Band gap of WMoO6 (single layer) as a function of strain along a shortest lattice vector under uniaxial stress

Target: a band gap of 0.95 eV for WMoO6 (single layer), within 0.02 eV. Setting varied: strain along a shortest lattice vector under uniaxial stress. Method: PBEsol in GPAW. The structures used here come from an earlier relaxation with PBE. The data set covers -2.4, -1.2, 0, +1.2 and +2.4 % and no other settings.

We start at 0 %. This gives 1.19 eV. This is above the target, and the direction is not yet known. The next run is at −2.4 % and gives 1.42 eV.

A linear estimate places the target at about +2.5 %. So the next run is at +2.4 %, which gives 0.96 eV. The result is within the tolerance, so no further run is needed.